# Which of the crystals that contain scandium has the wanted longitudinal speed of sound

This search looks among 9 crystals that contain scandium for one with a longitudinal speed of sound of 6.39 km/s, within 0.10 km/s. Candidates are calculated one by one with PBEsol in VASP.

The volume per atom of every candidate is known from earlier calculations. We list them below.

| candidate | structure | volume per atom (Å³) |
|---|---|---|
| YScInN3 | Imm2 | 12.72 |
| ScAlGa2O6 | R3 | 9.85 |
| ScZnInO4 | R3m | 12.60 |
| LuScInN3 | Imm2 | 12.26 |
| LiSc3Pd4 | Im-3m | 16.50 |
| Sc2GeTe | R-3m | 22.47 |
| Sc2AsP | P4/mmm | 19.01 |
| ScF3 | ReO3 type | 16.32 |
| Sc2TiB6 | R-3m | 9.33 |

We choose candidates using a trend in earlier results for crystals that contain scandium. In these, the longitudinal speed of sound is mostly lower when the volume per atom is larger. The search begins with YScInN3. Its longitudinal speed of sound is 7.14 km/s. Too high. A crystal with a larger volume per atom is next. ScF3 has 16.32 Å³ and gives 7.71 km/s. The result for ScF3 went the wrong way. The volume per atom is clearly not the only factor. The search goes on. Since the value is too high, we move to a larger volume per atom. The candidate is Sc2AsP (19.01 Å³), which gives 6.49 km/s. This crystal meets the target. The search took three runs.